Calculations with r2SCAN in VASP 6.6.1 are used to find, among 13 crystals that contain lead, a crystal with an effective electron mass of 0.636 mₑ, within 0.020 mₑ. The candidates are treated one at a time. Structural relaxation had been carried out beforehand with PBEsol, and the resulting structures were used without further change.

Previous calculations have established the minimum direct gap of each candidate. The table below presents these values.

```
candidate   structure  minimum direct gap (eV)
Si3Pb3N8           Pm                      0.5
ZrTi2Pb3O9       Cmmm                      2.5
SrTi2PbO6       Fm-3m                      2.4
Pb5Te4S        I4/mmm                      0.6
CsRbPb2Br6     P4/mmm                      1.9
Si3PbC4            Cm                      1.9
MgPb2Se2S      Cmc2_1                      1.4
Ge3PbS4            Cm                      1.4
Cd2Pb3SeS4        R3m                      1.0
HfSnPb2O6        P4mm                      3.1
HfTi2Pb3O9     P4/mmm                      2.0
Ba3Ta2PbO9      P-3m1                      2.9
BaTi2PbO6        Amm2                      2.8
```

The choice of candidates draws on earlier results for crystals that contain lead, which indicate that a larger minimum direct gap mostly goes together with a larger effective electron mass.

The search begins with CsRbPb2Br6, for which the calculation gives 0.216 mₑ.

The result is below the target, which points to a crystal with a larger minimum direct gap. For Ba3Ta2PbO9, with a minimum direct gap of 2.9 eV, the value obtained is 1.481 mₑ.

The straight line defined by the last two results reaches the target at a minimum direct gap of approximately 2.2 eV. The next calculation is therefore made for SrTi2PbO6, whose minimum direct gap of 2.4 eV is closest, and gives 0.646 mₑ.

As this value is within the tolerance of the target, the search is concluded, and this crystal is the one sought.